Out of 13 crystals of space group Pm-3m, the goal is one with a density of 6.987 g/cm³, within 0.200 g/cm³. Candidates are calculated one after another with r2SCAN+D3(BJ) in VASP.

The table below gives the known mean atomic mass of each candidate.

```
candidate  mean atomic mass (u)
AlIn3N4                      53
Na4BrCl3                     35
LiAg3Br4                     81
Se                           79
CsK3H4                       32
Te                          128
Al3InN4                      31
In                          115
P                            31
Bi                          209
Sr4SeS3                      66
S                            32
Sb                          122
```

Among crystals of space group Pm-3m, a higher mean atomic mass has mostly gone together with a higher density in earlier results, and we can use that to pick candidates. First up is P, with a density of 3.648 g/cm³. To bring the value up, the next candidate needs a higher mean atomic mass. That is In, with 115 u, which gives 6.920 g/cm³. So this crystal is the one, found after two runs.